Finding the biaxial strain in the (001) plane that gives Si11Sn (C222) a chosen density

Which biaxial strain in the (001) plane gives Si11Sn (C222) a density of 3.66 g/cm³, within 0.01 g/cm³? Runs with SevenNet-0 in SevenNet 0.13.0 settle it. Runs are possible only at the following settings: -1.6, -0.8, 0, +0.8 and +1.6 %.

First run: 0 %, result 3.61 g/cm³.

So far the result is too low. Because stretching a crystal usually lowers its density, the search moves to -1.6 %, which gives 3.66 g/cm³. This meets the target of 3.66 g/cm³ within the tolerance, and the search ends after two runs.